To locate the biaxial strain in the (001) plane giving a mean nearest-neighbour distance of 2.428 Å (within 0.001 Å) for NiPd2PtGe4 (Pm), a series of PBEsol calculations was run in VASP. The grid of settings comprised -2.4, -1.6, -0.8 and 0 % only.

The first run, at −0.8 %, gave 2.433 Å. The value obtained so far was too high. Since stretching a crystal usually moves its atoms apart, the next run used −2.4 %, which gave 2.423 Å. According to a linear estimate based on the last two runs, the target lay at about −1.60 %. The next run was therefore made at −1.6 %, giving 2.428 Å. With this result inside the tolerance, the search ended.